### A search of films with (010) faces that contain tin for a specified surface energy

This section identifies a crystal among 11 films with (010) faces that contain tin whose surface energy equals 0.69 J/m² within 0.04 J/m². Each candidate is calculated in turn with MACE-MPA-0 in MACE. Earlier calculations give the following values of mean nearest-neighbour distance for the candidates.

```
candidate	crystal structure	film	mean nearest-neighbour distance (Å)
Ni3Ag2Sn2(010)	Cm	8.0 Å	2.54
GeSnN2(010)	Ima2	3.9 Å	1.88
CoNiCuSn(010)	P2_1/m	4.3 Å	2.49
CuAuSn8(010)	C222	11.7 Å	2.79
Ca2SnO4(010)	Pbam	14.5 Å	2.16
InPtSn(010)	Pmmn	6.8 Å	2.76
Ba2Sn(010)	Pnma	8.5 Å	3.44
CdAuSn8(010)	C222	11.8 Å	2.90
SnPbTe2(010)	C2/m	11.5 Å	3.11
SnO2(010)	Pbca	14.5 Å	2.04
Cu2AgSn(010)	P2_1/m	6.7 Å	2.68
```

The choice of candidates follows a trend seen in earlier results for films with (010) faces that contain tin. In these, a larger mean nearest-neighbour distance usually comes with a lower surface energy.

We start with CdAuSn8(010) and obtain a surface energy of 0.37 J/m².

A smaller mean nearest-neighbour distance should raise the result, so we calculate CoNiCuSn(010), with 2.49 Å, and find 1.06 J/m².

From a straight line through the two most recent results, the target corresponds to a mean nearest-neighbour distance of about 2.71 Å. The closest remaining crystal is Cu2AgSn(010) (2.68 Å), with a result of 0.67 J/m².

This makes it the crystal sought, and the search stops here.